The target is a lattice parameter a of 3.980 Å for Li2CuAgS2 (P-6m2), within 0.003 Å. The setting to vary is the pressure. Each run uses LDA in GPAW 26.7.0. The search is limited to the settings 0, 4, 8 and 12 GPa.

We start at 0 GPa. The result is 4.021 Å. The value so far is too high. We know that pressure usually shortens the lattice parameters. The next setting is therefore 4 GPa. It gives 4.000 Å. A linear estimate puts the target at about 7.8 GPa. The closest setting we can use is 8 GPa. This yields 3.981 Å. This is close enough. The search is complete after three runs.